Problem: which of 11 crystals that contain magnesium has a band gap of 4.250 eV, within 0.100 eV? The band gap is calculated for one candidate at a time with HSE06 in VASP. Before these calculations, all structures were relaxed with a different method, PBE. The table gives the known mean atomic mass of the candidates.

```
candidate,structure,mean atomic mass (u)
MgHgTeSe,R3m,107.9
MgZnHgTe3,P3m1,112.2
MgPbS2,R3m,73.9
MgZnO2,P4/mmm,30.4
Sr3MgNb2O9,P-3m1,41.1
Mg2ZnCdSe4,P-42m,67.8
MgPbTeSe,R3m,109.5
MgZnIn4S8,F-43m,57.5
Mg3ZnO4,P4/mmm,25.3
MgZn2HgTe4,P-4m2,108.3
MgTi2O5,Cmcm,25.0
```

Among crystals that contain magnesium, earlier results show that the band gap is mostly smaller where the mean atomic mass is higher. This rule guides the search.

A first calculation on MgZnHgTe3 returns 1.083 eV.

To bring the value up, the next candidate has a lower mean atomic mass: MgZnO2 (30.4 u). It returns 3.223 eV.

As the value falls short of the target, the next candidate should have a lower mean atomic mass. This is MgTi2O5, at 25.0 u, which gives 4.433 eV.

Next, a linear estimate gives a mean atomic mass of about 25.8 u, and Mg3ZnO4, with 25.3 u, is the closest candidate left. It gives 4.251 eV.

Here we have found the crystal in question, and no further run is needed.